At which pressure does the volume per atom of WPF (P-6m2) reach 14.09 Å³, within 0.03 Å³? I ran PBE+D3(BJ) calculations in VASP 6.6.1 to find out. Calculations were possible at 0, 1, 2 and 3 GPa, and at no other settings.

The first calculation, at 0 GPa, gives 14.71 Å³. The value so far is too high. Since pressure lowers the volume per atom, the next run goes to 2 GPa, which gives 14.25 Å³. A linear estimate gives about 2.7 GPa. The closest available setting is 3 GPa, with 14.07 Å³. This one is inside the tolerance, and the search ends with three runs.